Search over number of layers for GeS (Pnma). Target band gap: 1.51 eV ± 0.01 eV. Method LDA, program VASP 6.6.1. All structures were relaxed with rev-vdW-DF2 before these calculations. The grid of settings is fixed at 1, 2, 3 and 4 layers, so every run has to use one of these.

At 2 layers the result is 1.37 eV. The value falls short of the target. A probe at 3 layers returns 1.27 eV. The result moved away from the target, so 1 layer, on the other side, is next: 1.50 eV. The target is met within tolerance after three runs. No further runs.